### Identifying a crystal among crystals that contain manganese with a required maximum zone-centre phonon frequency without LO shift

The aim is to find, among 10 crystals that contain manganese, a crystal whose maximum zone-centre phonon frequency without LO shift is 306 cm⁻¹ to within 20 cm⁻¹. Candidates are calculated one after another using PET-OMat-S in UPET 0.3.1.

Earlier calculations provide the mean nearest-neighbour distance for every candidate, as given in the following table.

| candidate | structure | mean nearest-neighbour distance (Å) |
|---|---|---|
| Mn2NiAu | P4/mmm | 2.599 |
| MnFe5Co2Pt2 | P4/mmm | 2.498 |
| MnFe2Co7Pt2 | Pmm2 | 2.502 |
| MnFeNi6 | Fm-3m | 2.508 |
| MnFe2 | Fmmm | 2.438 |
| Mn3Co3AsP2 | P-6 | 2.303 |
| VMnB | Fmmm | 2.189 |
| Mn6FePtN2 | P4/mmm | 2.078 |
| MnCoPb | P6_3/mmc | 2.644 |
| BaNbMnAs2 | I-4m2 | 2.750 |

Earlier results for crystals that contain manganese show that those with a larger mean nearest-neighbour distance mostly have a lower maximum zone-centre phonon frequency without LO shift. This relation guides the choice of the next candidate.

For the first candidate, VMnB, the maximum zone-centre phonon frequency without LO shift comes out as 669 cm⁻¹.

The result is too high, so a crystal with a larger mean nearest-neighbour distance is taken next: MnCoPb, with a mean nearest-neighbour distance of 2.644 Å. It gives 211 cm⁻¹.

A linear estimate places the target at a mean nearest-neighbour distance of about 2.550 Å. The closest remaining choice, MnFeNi6 with 2.508 Å, returns 298 cm⁻¹.

Since the value is sufficiently close to the target of 306 cm⁻¹, this is the crystal that was being looked for. The search required three runs.